To find the pressure that brings the volume per atom of In3Cu3Ag4 (Amm2) to 16.914 Å³ (tolerance 0.100 Å³), we ran a series of PET-OMat-S calculations in UPET. Within this study, runs can be made at 0, 5, 10 and 20 GPa and at no other setting.

Our initial setting of 10 GPa gives 16.199 Å³. At this stage the result was too low. It is known that pressure lowers the volume per atom, so 5 GPa was chosen next, giving 16.954 Å³. This lies within the tolerance, and the search for 16.914 Å³ ended after two runs.